The task is to find, among 12 crystals that contain nitrogen, a crystal whose Fermi velocity is 2.343 ×10⁵ m/s to within 0.100 ×10⁵ m/s. Candidates are computed one by one with PBE+D3(BJ) in CP2K 2026.2.

For each candidate the mean atomic mass is known in advance, as shown in the following table.

| candidate | mean atomic mass (u) |
|---|---|
| Ag2HN (R3m) | 57.7 |
| Na2AgN (P4/mmm) | 42.0 |
| Al2AsN (P4/mmm) | 35.7 |
| MgSiN2 (P-6m2) | 20.1 |
| GaSbAsN (Pmm2) | 70.1 |
| GaInAsN (Pmm2) | 68.4 |
| AgS2N (Imm2) | 46.5 |
| Cu2HN (R3m) | 35.5 |
| ZnSnN2 (P-6m2) | 53.0 |
| InN (WC type) | 64.4 |
| CdSiN2 (P-6m2) | 42.1 |
| AgSe2N (Imm2) | 70.0 |

For crystals that contain nitrogen, previous results suggest that the Fermi velocity is mostly higher where the mean atomic mass is higher. The choice is guided by this.

We start with MgSiN2, whose Fermi velocity comes out as 2.219 ×10⁵ m/s. To bring the value up, we pick Cu2HN, whose mean atomic mass of 35.5 u is higher. This yields 2.058 ×10⁵ m/s. The result for Cu2HN runs against the guide and away from the target, which shows that the mean atomic mass alone does not settle the matter. The search continues. To bring the value up, we pick Na2AgN, whose mean atomic mass of 42.0 u is higher. This yields 2.281 ×10⁵ m/s. This is the crystal we were looking for, and the search ends here.